The question addressed here is which of 14 crystals that contain gallium reaches a band gap of 0.405 eV, allowing a deviation of 0.100 eV. Candidates were calculated singly with SCAN in VASP. Structural relaxation was carried out beforehand with PBEsol, and the resulting structures were used without further change. The known mean atomic masses of the candidates are as follows.

\begin{tabular}{lr}
\hline
candidate & mean atomic mass (u) \\
\hline
Sc3Ga2N5 (R-3m) & 34 \\
GaAgHg2S4 (Pmn2\_1) & 88 \\
AlGa2InO6 (P-3m1) & 38 \\
GaIn2AsN2 (Imm2) & 67 \\
ScAlGaInSe6 (R3) & 73 \\
AlGa3InSb5 (Pm) & 96 \\
Ga3AgSn (R3m) & 87 \\
GaInO3 (R32) & 47 \\
GaBSbP (Pmm2) & 58 \\
Ga2O3 (R-3c) & 37 \\
AlGaInP3 (Pmm2) & 51 \\
AlGaInAs3 (Imm2) & 73 \\
GaInAsP (Cm) & 73 \\
Al2Ga4Sb3P3 (Pm) & 66 \\
\hline
\end{tabular}

The selection is guided by earlier results for crystals that contain gallium: in these, a higher mean atomic mass mostly goes with a smaller band gap.

The search begins with AlGaInP3, which gives 1.602 eV.

The value lies above the target. ScAlGaInSe6, whose mean atomic mass is higher at 73 u, is therefore calculated next and gives 1.277 eV.

The next candidate is GaAgHg2S4, selected for its higher mean atomic mass of 88 u, since the previous value was too high. Its result is 0.456 eV.

This is the crystal that was looked for, and the search concludes after three runs.